**Adjusting the biaxial strain in the (001) plane to set the band gap of SiPb2Se4 (P2_1/c)**

The question was at which biaxial strain in the (001) plane the band gap of SiPb2Se4 (P2_1/c) would reach 1.969 eV, within 0.020 eV. Calculations with HSE06@PBE in GPAW were used to answer it. All structures used here had first been relaxed with PBEsol. No settings other than -1.5, -0.75, 0, +0.75 and +1.5 % could be used for the runs.

At 0 %, the first calculation yielded 2.025 eV. The value was too high. Since one run alone did not indicate the direction, a second one followed at +1.5 %, giving 2.165 eV.

The last two runs, joined by a straight line, pointed to about -0.60 %. The next run was therefore made at -0.75 %, the nearest setting available, and gave 1.939 eV. No setting met the tolerance. The target of 1.969 eV fell between the results for the adjacent settings -0.75 % and 0 %, of which -0.75 % came closer with 1.939 eV. Linear interpolation placed the target at about -0.49 %.